To find a crystal with an elastic constant C12 of 22.63 GPa (within 1.00 GPa) among 14 crystals that contain tellurium, I ran PBEsol calculations in GPAW, one candidate after another.

Here are the mean nearest-neighbour distances of the candidates, as known from previous calculations:

```
candidate           mean nearest-neighbour distance (Å)
NaInTe2 (R-3m)                                     3.03
Ge4TeSe3 (R3m)                                     2.68
ZnHg2Te2S (P3m1)                                   2.57
NaCdCuTe2 (P-4m2)                                  2.81
AlAgTe2 (I-42d)                                    2.66
Cd2HgTe2Se (I-4m2)                                 2.73
LiBiTe2 (R-3m)                                     3.02
Cd6TeSe3S2 (P3m1)                                  2.59
WTeO6 (P4mm)                                       1.86
ScTe (rock salt)                                   2.90
LiSbTe2 (R-3m)                                     2.99
Mg3Ag2Te4 (P-43m)                                  2.79
MnCdTeSe (R3m)                                     2.62
SnPbTe2 (R-3m)                                     3.16
```

Within crystals that contain tellurium, earlier results point to a lower elastic constant C12 for those with a larger mean nearest-neighbour distance in most cases, so I used that as a guide.

1. The search began with Mg3Ag2Te4, giving 36.64 GPa.
2. With the result too high, I turned to ScTe, which has a larger mean nearest-neighbour distance (2.90 Å), and obtained 17.26 GPa.
3. Drawing a straight line through the two latest results gives about 2.87 Å for the mean nearest-neighbour distance. NaCdCuTe2, at 2.81 Å, is the nearest of the remaining crystals, and its result was 22.32 GPa.

This crystal fits the target, so no further candidates needed checking.